There are 12 crystals that contain aluminium to choose from. We want one with an elastic constant C13 of 87 GPa, give or take 4 GPa. We calculate one candidate at a time with PBE in CP2K.

The following table gives the formation energy of every candidate, taken from earlier calculations.

```
candidate   structure  formation energy (eV/atom)
AlTlSeS        P4/mmm                      -0.259
Ti2AlN       P6_3/mmc                      -1.224
Al2InAs2N       I-4m2                      -0.314
Al2AsP          P-4m2                      -0.551
Li2AlPb        P4/mmm                      -0.131
AlAuO2           R-3m                      -1.868
Al2Ru          I4/mmm                      -0.667
AlGaCu2Se4      P-3m1                      -0.375
YAl2InN4        P-42m                      -0.935
Al3Co          P4/mmm                      -0.227
AlNi        CsCl type                      -0.647
Al4AsP3           R3m                      -0.616
```

For crystals that contain aluminium, earlier results show that the formation energy and the elastic constant C13 mostly move in opposite ways. So a higher formation energy points to a lower elastic constant C13. I chose candidates with this in mind.

For Al4AsP3, the first candidate, we get 38 GPa. That value is too low. We move to a lower formation energy and take Ti2AlN, whose formation energy is -1.224 eV/atom. The result is 88 GPa. This result is within the tolerance, so the search is over. This is the crystal we wanted.